# Dependence of the volume per atom of Sc4AlN5 (C2/m) on biaxial strain in the (010) plane

Aim: to find the biaxial strain in the (010) plane at which the volume per atom of Sc4AlN5 (C2/m) reaches 10.61 Å³, within 0.04 Å³. Method: PET-OMAD-S calculations in UPET 0.3.1. No setting other than -1.5, 0, +1.5 and +3 % can be used in the runs.

First setting: +3 %. Result: 11.13 Å³.

At this stage the result is too high, and stretching a crystal usually gives it more volume. Setting 0 % is therefore run next. It gives 10.60 Å³.

The result agrees with the target of 10.61 Å³ to within the tolerance, so the search is complete after two runs.